Target density of states near the Fermi level of HfWSiC (R3m): scan over biaxial strain in the (0001) plane

This search looked for the biaxial strain in the (0001) plane at which HfWSiC (R3m) had a density of states near the Fermi level of 0.617 states/eV per atom, within 0.010 states/eV per atom. All runs used PBEsol in VASP. Runs were limited to -3, -2, -1 and 0 %, and the answer was sought among these settings only.

A first run was made at -1 %. It gave 0.498 states/eV per atom.
Because the value was too low and one run could not tell the direction, the next run was placed at 0 %. It gave 0.413 states/eV per atom.
From the last two runs, a linear estimate placed the target near -2.4 %. We used the closest available setting, -2 %, and obtained 0.563 states/eV per atom.
A linear estimate from the last two runs put the target at about -2.7 %, so we ran at -3 %, the closest setting available. It gave 0.613 states/eV per atom.
With this result inside the tolerance, the search was complete after four runs.

The table below lists all runs described above, in the order in which they were made.

```
strain (%),DOS within 0.2 eV of the Fermi level (states/eV per atom)
-1,0.498
0,0.413
-2,0.563
-3,0.613
```